Runs with PET-OMAD-S in UPET search for the biaxial strain in the (0001) plane that brings the mean nearest-neighbour distance of HfTi2Mo3N6 (P3m1) to 2.157 Å, within 0.001 Å. Runs are possible only at -1.6, -0.8, 0, +0.8 and +1.6 %.

A first calculation at −1.6 % returns 2.139 Å. Because stretching a crystal usually moves its atoms apart, a value that is too low calls for a move toward −0.8 %. There the result is 2.145 Å.

From the last two runs, a linear estimate gives roughly +0.80 %. +0.8 % is the nearest setting on offer, and it yields 2.158 Å. This lies within the tolerance. Done in three runs.